This entry tracks the search for the biaxial strain in the (001) plane that brings the mean nearest-neighbour distance of RbMnF3 (cubic perovskite) to 2.299 Å, within 0.001 Å, using AM05 calculations in SIESTA. Runs exist for -2, -1, 0, +1 and +2 % and for no other settings.

Starting at -2 %, we get 2.263 Å.

The value so far is too low. Since stretching a crystal usually moves its atoms apart, the next setting to try is -1 %, which gives 2.278 Å.

A linear estimate from the last two runs points to about +0.4 %. We use 0 %, the closest setting available, and get 2.294 Å.

The last step went the right way but not far enough, so the next run goes further, to +1 %. It gives 2.299 Å.

That is within the tolerance, so the search stops here.